Finding the biaxial strain in the (001) plane at which SiSn (rock salt) has a desired density

The aim was to find the biaxial strain in the (001) plane at which SiSn (rock salt) attained a density of 5.355 g/cm³ within 0.010 g/cm³. Calculations were performed with MACE-MPA-0 in MACE. Only the settings -1.5, -0.75, 0, +0.75 and +1.5 % were available for the calculations.

The search began at 0 %, which gave 5.486 g/cm³.
It is known that stretching a crystal usually lowers its density. As the current value was too high, +1.5 % was tried next and yielded 5.359 g/cm³.
The run at +1.5 % gave 5.359 g/cm³, which met the target of 5.355 g/cm³, after two runs in total.